## Searching films with (10-10) faces for a target surface energy

Using PET-OMat-S in UPET 0.3.1, we calculate the surface energy of 11 films with (10-10) faces one at a time until one lies within 0.10 J/m² of 2.09 J/m².

For each candidate the mean nearest-neighbour distance is already known from previous calculations, as shown below.

```
candidate           crystal structure    film  mean nearest-neighbour distance (Å)
WMoC2(10-10)                    P-3m1  10.1 Å                                 2.15
FeNi(10-10)                      R-3m   5.7 Å                                 2.44
AuSn(10-10)                 NiAs type   3.8 Å                                 2.81
TaVC2(10-10)                     R-3m   5.3 Å                                 1.98
ZrTaC2(10-10)                    R-3m   3.7 Å                                 2.14
MgAl2AgAu2(10-10)               P-3m1  15.5 Å                                 2.67
Zn2SeS(10-10)                  P6_3mc  10.1 Å                                 2.34
Ta2AlC(10-10)                P6_3/mmc   8.0 Å                                 2.29
Fe3Co3NiPd2(10-10)               P31m   3.8 Å                                 2.41
ScInS3(10-10)                P6_3/mmc   3.6 Å                                 2.53
Ta2V3Si(10-10)               P6_3/mmc   8.4 Å                                 2.54
```

For films with (10-10) faces, earlier results link a larger mean nearest-neighbour distance to a lower surface energy in most cases. The choice of candidates follows this rule. The search begins with Ta2AlC(10-10), which gives 2.79 J/m². This is too high, so the next candidate has a larger mean nearest-neighbour distance: FeNi(10-10), with 2.44 Å. It gives 2.33 J/m². A straight line through the last two results puts the target at a mean nearest-neighbour distance of about 2.52 Å. Of those left, ScInS3(10-10) comes nearest (2.53 Å), and it gives 0.35 J/m². This search ends after three runs with no match for the target of 2.09 J/m². By the search rule, the mean nearest-neighbour distance of the wanted crystal should lie between 2.44 Å and 2.53 Å. No candidate left on the list has a mean nearest-neighbour distance there. The best result so far was that of FeNi(10-10), at 2.33 J/m².